We seek the biaxial strain in the (001) plane at which Ba4Zr3SnO12 (P4/mmm) has a strain normal to the plane of −1.012 %, to within 0.100 %. The strain normal to the plane is calculated with r2SCAN using the unnamed code. Consider only -2, -1, +1 and +2 %, since runs at any other setting are not possible here.

The first run, at −1 %, gives 0.576 %. The current result is too high. It is known that a crystal that is stretched in a plane usually gets thinner across it. The search therefore moves to +2 %, which gives −1.046 %. This meets the target of −1.012 % within the tolerance. The search ends after two runs.